**A target formation energy among crystals of space group Cm**

The task was to identify, among 10 crystals of space group Cm, a crystal with a formation energy of −0.28 eV/atom ± 0.05 eV/atom. I calculated candidates one by one using PBE+D3(BJ) in GPAW.

I start from the mean nearest-neighbour distance of the candidates, which earlier calculations have already determined. The values are listed below.

\begin{tabular}{lr}
\hline
candidate & mean nearest-neighbour distance (Å) \\
\hline
W3Se2S4 & 2.43 \\
NbMoSe4 & 2.54 \\
Bi4AsTe2Se2Br & 2.90 \\
NbWSn2S8 & 2.44 \\
ZrMo2S6 & 2.42 \\
Hf3Se2S4 & 2.56 \\
Ta2Br5Cl3 & 2.48 \\
AlInTe3 & 2.77 \\
Ga5InSe4S2 & 2.43 \\
NbMoO4 & 2.04 \\
\hline
\end{tabular}

Earlier results for crystals of space group Cm link the two properties: a larger mean nearest-neighbour distance mostly means a higher formation energy. I pick the candidate accordingly.

1. Starting candidate: Ga5InSe4S2, result −0.60 eV/atom.
2. To bring the value up, I picked Hf3Se2S4, with a larger mean nearest-neighbour distance (2.56 Å), and got −1.58 eV/atom.
3. The result for Hf3Se2S4 moved away from the target, against the rule of thumb, so mean nearest-neighbour distance alone does not settle the matter. I continued the search. Since the value falls short of the target, I took Bi4AsTe2Se2Br, whose mean nearest-neighbour distance is larger at 2.90 Å. The result was −0.27 eV/atom.

With this result inside the tolerance, I have found the crystal, after three runs.